For WSeS (P-6m2), the biaxial strain in the (0001) plane is varied until the calculated density equals 8.64 g/cm³ within 0.02 g/cm³. All runs use PBE+D3(BJ) in VASP. Only the following settings can be evaluated: -1, 0, +1 and +2 %.

The search begins at +2 %, which gives 8.49 g/cm³. The value so far is too low. Since stretching a crystal usually lowers its density, the next run uses +1 %, which gives 8.63 g/cm³. This satisfies the tolerance, and the search is concluded.